### Mean nearest-neighbour distance of OsO2 (rutile) as a function of thickness of a film with (001) faces

For OsO2 (rutile), the thickness of a film with (001) faces that gives a mean nearest-neighbour distance of 1.9167 Å within 0.0020 Å is determined with PW91, using SIESTA. The available settings are limited to 6.4, 8, 9.6 and 11.2 Å.

A value of 1.9230 Å results from the initial run at 9.6 Å. The value lies above the target. To establish the direction, a further run is made at 11.2 Å, which gives 1.9312 Å. As the result moved away from the target, the next run is placed on the other side, at 8 Å, where 1.9161 Å is obtained. The target of 1.9167 Å is thereby met within the tolerance. No further runs are needed.